The minimum direct gap of crystals that contain hafnium and the selection of a candidate

In this section, 10 crystals that contain hafnium were searched for one with a minimum direct gap of 3.2 eV to within 0.1 eV. The runs were made one after another with r2SCAN in GPAW 26.7.0.

The mean nearest-neighbour distance of each candidate was known from earlier calculations and is listed in the following table.

\begin{tabular}{lrr}
\hline
candidate & structure & mean nearest-neighbour distance (Å) \\
\hline
HfSiC2 & R3m & 1.9698 \\
CaHfN2 & I4\_1/amd & 2.2221 \\
Zr2HfSiO8 & Immm & 1.9174 \\
HfTiPb2O6 & Imm2 & 2.0353 \\
HfSiO4 & P-42\_1m & 1.8363 \\
Zr3HfSe8 & P-43m & 2.6701 \\
HfTiPb2O6 & P4/mmm & 2.1465 \\
HfTiPt2S8 & C2/m & 2.4259 \\
HfNiGe & half-Heusler & 2.5204 \\
ZrHfTiO6 & P3m1 & 2.1150 \\
\hline
\end{tabular}

Among crystals that contain hafnium, a larger mean nearest-neighbour distance had mostly gone with a smaller minimum direct gap in earlier results. The choice of candidates followed this trend.

The search began with HfNiGe, which gave 1.6 eV.

Since the result was too low, the search moved to HfTiPb2O6 (P4/mmm), a crystal with a smaller mean nearest-neighbour distance of 2.1465 Å. Its value was 2.0 eV.

The result fell short of the target, and a candidate with a smaller mean nearest-neighbour distance was chosen, HfSiO4 at 1.8363 Å. This gave 3.7 eV.

A straight line through the last two results put the target at a mean nearest-neighbour distance of about 1.9275 Å. Of the candidates left, Zr2HfSiO8 came nearest, at 1.9174 Å, and it gave 3.1 eV.

This crystal matched the target, and the search was complete after four runs.